# Tuning the minimum direct gap of AlGa4P4N (R3m) by biaxial strain in the (0001) plane

The target is a minimum direct gap of 0.259 eV for AlGa4P4N (R3m), with an accepted deviation of 0.020 eV. The required biaxial strain in the (0001) plane is found from a series of r2SCAN calculations in the unnamed code. The available settings are limited to -4.5, -3, -1.5 and 0 %, and no runs are possible at other values.

The search is started at 0 %, where 0.602 eV is found. Because the first run was placed at the end of the available range and its value was too high, the search is restricted to the settings on one side. The next run uses −1.5 %, and 0.523 eV is obtained.

Moving on in the same direction, a run at −3 % is made, giving 0.408 eV. From a linear estimate based on the last two results, the target is expected near −4.9 %. The closest setting that can be used is −4.5 %, where 0.251 eV is obtained. This is within the tolerance around the target of 0.259 eV, and the search is ended after four runs.